# The elastic constant C13 of BaClF (P4/nmm) as a function of pressure

To establish the pressure that gives BaClF (P4/nmm) an elastic constant C13 of 56.95 GPa, within 3.00 GPa, a series of PET-OMAD-S calculations is run in UPET 0.3.1. Calculations are available only at 0, 1.5, 3 and 6 GPa.

Initially, a run is made at 0 GPa. It returns 35.70 GPa. A value that is too low at the very edge of the range leaves only one direction open. Accordingly, 3 GPa is tried next, with a result of 49.69 GPa.

On a linear estimate from the last two points, the target would be met at about 4.6 GPa. A run at 6 GPa, the nearest setting available, gives 62.40 GPa. No available setting meets the target. The results for the adjacent settings 3 GPa and 6 GPa bracket 56.95 GPa, yet both fall outside the tolerance. The nearest result is that of 6 GPa, namely 62.40 GPa, and a straight line between the two results reaches the target at roughly 4.7 GPa.